This workflow looks for the biaxial strain in the (001) plane that brings the in-plane stress of SnO2 (P4_2/mnm) to 2.5 GPa, allowing a deviation of 0.5 GPa, and answers the question with PBE calculations in VASP 6.6.1. The available settings are -2, -1, +1 and +2 %, and runs at any other setting are not possible.

Starting at -1 %, the workflow obtains -2.7 GPa. The latest result is too low. The next setting is taken from the side indicated by the fact that more stretching needs more tensile stress, so the search proceeds to +1 %, where the value is 2.5 GPa. The result is within the tolerance, so the workflow accepts it and stops the search.